At which share of Sb replaced by Ge does the maximum gap near the Fermi level of CaMg2Sb2 (P-3m1) come to 0.68 eV, within 0.01 eV? Calculations with PBEsol in VASP 6.6.1 answer this. The accessible settings are limited to 0, 8.33, 16.67 and 25 %.

At 8.33 %, the first result is 0.60 eV.

Since the result falls short of the target and a single point gives no direction, a probe at 16.67 % follows. It returns 0.49 eV.

The last two runs, joined by a straight line, give an estimate of about 2.3 %. The next run is at 0 %, the nearest setting available, and gives 0.68 eV.

This is within tolerance of the target, and the search ends.